### Search over biaxial strain in the (001) plane for a prescribed density of Sc3InN (Pm-3m)

We sought the biaxial strain in the (001) plane at which the density of Sc3InN (Pm-3m) reaches 4.941 g/cm³, within 0.007 g/cm³, using PBE calculations in Quantum ESPRESSO. Runs are available at -1, -0.5, 0, +0.5 and +1 % and at no other settings.

The initial setting of 0 % results in 4.901 g/cm³. Because stretching a crystal usually lowers its density, a result that is too low points towards −1 %. The calculation at that setting gives 4.975 g/cm³. From the last two runs, a linear estimate puts the target at approximately −0.54 %. At −0.5 %, the closest available setting, the value is 4.938 g/cm³. This lies within the tolerance, and the search ends here.